I wanted to find the biaxial strain in the (0001) plane at which AlIn5As2P4 (P3m1) has a mean nearest-neighbour distance of 2.5000 Å (tolerance 0.0020 Å), so I ran VASP with r2SCAN at several settings. Any run I do has to be at one of -3, -2, -1 and 0 %, as no other settings are possible.

I began with 0 %, which gave 2.5244 Å.

The value so far was too high. Since stretching a crystal usually moves its atoms apart, I knew which side to go to, and the next run at -1 % gave 2.5126 Å.

A linear estimate from the two latest runs gives about -2.1 %. The nearest available setting is -2 %, and there the result was 2.5010 Å.

Close enough to the target, so I stopped here.

Listed in the order I made them, these are all the runs mentioned above.

| strain (%) | mean nearest-neighbour distance (Å) |
|---|---|
| 0 | 2.5244 |
| -1 | 2.5126 |
| -2 | 2.5010 |